The task was to identify, among 12 indium-doped crystals, a crystal with a substitution energy of 2.10 eV ± 0.10 eV. I calculated candidates one by one using PET-OMat-S in UPET. From earlier calculations I already have the distance to the site's neighbours for every candidate, as shown in the following table.

| candidate | crystal structure | defect | mean distance to neighbours (Å) |
|---|---|---|---|
| CdSe | zinc blende | In-doped, cell of 32 atoms | 2.6645 |
| Cu2SiS3 | Cc | In-doped, cell of 36 atoms | 2.4799 |
| Mg2CdSnSe4 | P4/mmm | In-doped, cell of 32 atoms | 2.8654 |
| Si4SnC5 | R3m | In-doped, cell of 40 atoms | 2.1477 |
| NiPdSi2 | Pmn2_1 | In-doped, cell of 32 atoms | 2.6877 |
| ZnSnO3 | R-3 | In-doped, cell of 40 atoms | 2.1991 |
| SiGe3 | P-4m2 | In-doped, cell of 64 atoms | 2.6006 |
| SiGeO4 | I-4 | In-doped, cell of 30 atoms | 2.0478 |
| AlN | wurtzite | In-doped, cell of 36 atoms | 2.1196 |
| Mg2SnO4 | Imma | In-doped, cell of 28 atoms | 2.1884 |
| HfGeSn2O8 | Immm | In-doped, cell of 24 atoms | 2.1595 |
| Sn4As3 | R-3m | In-doped, cell of 28 atoms | 2.8227 |

Earlier results for indium-doped crystals show that those with a larger distance to the site's neighbours mostly have a lower substitution energy. I use this to guide the choice.

I began with In-doped AlN, whose substitution energy I calculated as 3.56 eV. The result is above the target. Next came In-doped Cu2SiS3, with a larger distance to the site's neighbours of 2.4799 Å, which gave 0.09 eV. Linear estimate: distance to the site's neighbours of about 2.2712 Å. Nearest remaining candidate: In-doped ZnSnO3, 2.1991 Å. Result: 1.39 eV. The result is below the target. Next came In-doped Si4SnC5, with a smaller distance to the site's neighbours of 2.1477 Å, which gave 3.50 eV. By a linear estimate from the last two results, the target corresponds to a distance to the site's neighbours near 2.1818 Å. The closest candidate left is In-doped Mg2SnO4, at 2.1884 Å. It gave 2.17 eV. With this result inside the tolerance, I have found the crystal, after five runs.